To identify which of 9 crystals that contain lithium reaches an elastic constant C33 of 59.54 GPa within 3.00 GPa, the elastic constant C33 is calculated candidate by candidate with SevenNet-0 as implemented in SevenNet. Values of the formation energy are available from earlier calculations for all candidates and are collected in the table below.

| candidate | structure | formation energy (eV/atom) |
|---|---|---|
| Li3AsO4 | I4/mmm | −1.722 |
| LiHf2InO6 | R3 | −2.822 |
| LiRuN | P6_3mc | −0.130 |
| LiGaS2 | I-42d | −1.027 |
| Li3LaSbP | P3m1 | −0.924 |
| K2Li2Ta3NbO12 | R3 | −2.616 |
| Ba2LiGaO4 | P4/mmm | −2.142 |
| LiPbBO4 | I-4 | −1.680 |
| Li2MgPbP2O8 | P-3 | −2.346 |

Earlier results indicate that, within crystals that contain lithium, the elastic constant C33 mostly falls as the formation energy rises: those with a higher formation energy have a lower elastic constant C33. The search was directed on this basis. Calculation of Li3AsO4 as the first candidate yields 99.60 GPa. The value is too high, and LiGaS2, having a higher formation energy of −1.027 eV/atom, is therefore examined. It gives 60.42 GPa. This crystal is therefore the one that was sought, and the search was concluded after two runs.